Among 11 films that contain phosphorus, we searched for one with an ionisation energy of 5.40 eV, within 0.05 eV, calculating the ionisation energy with PBEsol in GPAW 26.7.0 for one candidate at a time.

Values of the band gap from earlier calculations were available for all candidates and are given below.

| candidate | crystal structure | film | band gap (eV) |
|---|---|---|---|
| Al2PN(11-20) | P3m1 | 5.2 Å | 1.382 |
| Lu2BiP(11-20) | R-3m | 4.0 Å | 0.670 |
| Al6Sb3As2P(010) | Cm | 12.5 Å | 0.606 |
| Ga3InP4(010) | Cm | 3.9 Å | 1.847 |
| Al2AsP(11-20) | R3m | 9.9 Å | 0.780 |
| CdSiP2(11-20) | R3m | 3.9 Å | 1.343 |
| In5As3P2(110) | – | 11 Å, P at the surface | 0.654 |
| Cd2PI(11-20) | P3m1 | 8.7 Å | 1.357 |
| Pb2P2S7(001) | C2 | 21.8 Å | 1.899 |
| NaLaCd4P4(100) | P2/m | 21.0 Å | 0.863 |
| Zn3SbP5(001) | – | 14 Å, Sb at the surface | 1.193 |

Among films that contain phosphorus, a larger band gap had mostly gone with a higher ionisation energy in earlier results, and this was used to select the next candidate.

The first candidate was Al6Sb3As2P(010), with a calculated ionisation energy of 4.98 eV. Since the value fell short of the target, the next candidate was chosen with a larger band gap. The calculation for NaLaCd4P4(100) (0.863 eV) yielded 4.34 eV. The value for NaLaCd4P4(100) did not follow the rule of thumb and lay further from the target. The band gap alone thus did not decide the outcome, and the search proceeded. To raise the result, we selected Ga3InP4(010), whose band gap of 1.847 eV was larger, and obtained 5.49 eV. To lower the result, we selected Cd2PI(11-20), whose band gap of 1.357 eV was smaller, and obtained 5.30 eV. The result fell short of the target, so a candidate with a larger band gap was calculated next. For Al2PN(11-20), with 1.382 eV, the result was 5.39 eV. This crystal was accordingly the one sought, and no further candidates were examined after five runs.